We search 10 crystals that contain cadmium for an effective electron mass of 0.344 mₑ, within 0.030 mₑ, using LDA calculations in SIESTA, one candidate after another. The crystal structures were relaxed beforehand with r2SCAN, a different method from the one used for these values.

Before starting, look at the band gap of the candidates, which earlier calculations provide:

<table>
<tr><th>candidate</th><th>structure</th><th>band gap (eV)</th></tr>
<tr><td>MgCd4Te4S</td><td>Cm</td><td>0.76</td></tr>
<tr><td>Cd6TeSeS4</td><td>Cm</td><td>0.33</td></tr>
<tr><td>Cd3WN4</td><td>Pmn2_1</td><td>1.24</td></tr>
<tr><td>MgZn2Cd2Te5</td><td>R3m</td><td>0.72</td></tr>
<tr><td>Al4CdAs4Se</td><td>R3m</td><td>1.46</td></tr>
<tr><td>Cd2HgF6</td><td>P-3m1</td><td>1.89</td></tr>
<tr><td>CdAl2O4</td><td>spinel</td><td>2.77</td></tr>
<tr><td>ZnCd5W2N8</td><td>P1</td><td>1.36</td></tr>
<tr><td>ZnCdGe2O6</td><td>R3</td><td>1.23</td></tr>
<tr><td>Cd6Te4SeS</td><td>Cm</td><td>0.39</td></tr>
</table>

For crystals that contain cadmium, the band gap and the effective electron mass mostly rise together in earlier results, with a larger band gap going with a larger effective electron mass. The choice below follows this.

The first candidate is MgCd4Te4S, with an effective electron mass of 0.080 mₑ. The result is too low, so the search moves to a larger band gap. For Al4CdAs4Se, with 1.46 eV, the value is 0.098 mₑ. That is too low, so the next candidate should have a larger band gap: Cd2HgF6, with 1.89 eV. It gives 0.352 mₑ. Since the result lies within the tolerance, the search is over and this crystal is the one sought.